We are looking for a crystal among 13 crystals that contain aluminium whose elastic constant C13 is 58 GPa to within 3 GPa. The elastic constant C13 is calculated for one candidate after another, using PET-OMAD-S+D3(BJ) in UPET 0.3.1.

Earlier calculations already give the formation energy of each candidate, as listed in the following table.

| candidate | formation energy (eV/atom) |
|---|---|
| Al4Se3S (P3m1) | −0.663 |
| Al5SbAs2P2 (I-4m2) | −0.330 |
| YScAl2N4 (P-42m) | −1.472 |
| AlGa4Sb5 (R3m) | −0.059 |
| Y2Al3In3N8 (R-3m) | −0.884 |
| AlIn2AsP2 (P3m1) | −0.215 |
| GaAlP2 (P-4m2) | −0.440 |
| Al4GaInN6 (R3) | −1.129 |
| AlGaIn4P6 (P3m1) | −0.220 |
| Al5InP6 (P3m1) | −0.439 |
| Al7Sb2As5 (R3m) | −0.239 |
| Sc5Al2N7 (R-3m) | −1.974 |
| Y2Al3GaN6 (P3m1) | −1.272 |

To choose among the candidates, we relied on a trend seen in earlier results for crystals that contain aluminium: a higher formation energy mostly goes with a lower elastic constant C13. Our first choice is Sc5Al2N7, with a calculated elastic constant C13 of 112 GPa. The result is above the target. Following the rule of thumb, we turn to a higher formation energy and try Al4GaInN6 (−1.129 eV/atom), which gives 109 GPa. That lies above the target, so we move to Al5SbAs2P2, which has a higher formation energy of −0.330 eV/atom. The calculation gives 59 GPa. This is the crystal we were looking for, so the search ends here after three runs.